# Biaxial strain in the (0001) plane required for a target volume per atom in LiCuS (P6_3/mmc)

At which biaxial strain in the (0001) plane does LiCuS (P6_3/mmc) have a volume per atom of 14.530 Å³, within 0.020 Å³? This is determined with PBE+D3 calculations in CP2K 2026.2. Runs are possible only at 0, +1, +2 and +3 %.

Starting at 0 % gives 14.370 Å³. The value is too low. Since stretching a crystal usually gives it more volume, the next run uses +2 %, which gives 14.691 Å³.

A straight-line estimate gives about +1.0 %. The nearest setting, +1 %, yields 14.538 Å³. With this result inside the tolerance, the search ends. It took three runs.